We sought, among 10 crystals of space group P4/nmm, a crystal with an effective electron mass of 0.34 mₑ to within 0.01 mₑ. Candidates were calculated one after another with PBEsol using VASP. Earlier calculations provide the minimum direct gap for all candidates, as summarised below.

| candidate | minimum direct gap (eV) |
|---|---|
| BaClF | 5.2 |
| SrAgTeF | 1.3 |
| KLiS | 3.2 |
| CaZnAsF | 1.1 |
| BiClO | 2.9 |
| CsRbSe | 1.8 |
| BaLiTeF | 2.6 |
| LaCuSO | 1.6 |
| SrAgHS | 1.3 |
| NbAsO5 | 3.3 |

The choice of candidates was guided by earlier results for crystals of space group P4/nmm, in which a larger minimum direct gap mostly goes with a larger effective electron mass. For SrAgHS, the first candidate, the calculation yields 0.25 mₑ. The value lies below the target. The next candidate, CsRbSe, has a larger minimum direct gap of 1.8 eV and gives 0.32 mₑ. Since the result is too low, BiClO, whose minimum direct gap is larger at 2.9 eV, was calculated next, giving 0.35 mₑ. This agrees with the target of 0.34 mₑ within the tolerance, so this crystal is the one sought, identified after three runs.